The lattice parameter a of Al3Pt2 (P-3m1) is to be brought to 4.1482 Å, with a tolerance of 0.0060 Å, by varying the pressure. All values are obtained from PBE calculations in GPAW 26.7.0. Calculations can be carried out at the following settings only: 0, 4, 8, 12 and 16 GPa.

A starting value of 4.2477 Å is obtained at 0 GPa. The next setting is fixed by the observation that pressure usually shortens the lattice parameters. As the present value is too high, the run is made at 8 GPa. It gives 4.1773 Å. Drawing a straight line through the two most recent results places the target at about 11.3 GPa. The calculation is carried out at 12 GPa, the setting closest to this, giving 4.1473 Å. The required value, 4.1482 Å, is reproduced within the tolerance, and the search is concluded.